Search over strain along [0001] under uniaxial stress for a set volume per atom in ScNbCS (R3m)

Calculations with r2SCAN, run in VASP, are used to find the strain along [0001] under uniaxial stress at which ScNbCS (R3m) has a volume per atom of 14.21 Å³ to within 0.01 Å³. Calculations are restricted to -2.4, -1.6, -0.8 and 0 %, with no values in between.

The search starts at 0 %, which gives 14.39 Å³.

Because stretching a crystal usually gives it more volume, a value that is too high points towards −0.8 %. That setting yields 14.33 Å³.

A straight line through the last two runs reaches the target at about −2.40 %. The nearest available setting is −2.4 %, which gives 14.21 Å³.

That meets the target of 14.21 Å³ within the tolerance, and the search stops after three runs.